Here we look for the pressure at which the lattice parameter a of GaAlN2 (P3m1) equals 3.151 Å, within 0.003 Å, based on PET-OMat-S calculations in UPET. Runs are available only at the following settings: 0, 2.5, 5 and 7.5 GPa.

Starting at 5 GPa, the calculation gives 3.145 Å. So far the result is too low. It is known that pressure usually shortens the lattice parameters, which points the search toward 2.5 GPa. That run gives 3.159 Å. Between 2.5 GPa and 5 GPa there is no available setting, and neither of them comes within the tolerance of the target. The target, 3.151 Å, still lies between their two results. The closer of the pair is 5 GPa, at 3.145 Å, and a straight-line estimate places the target at about 3.9 GPa.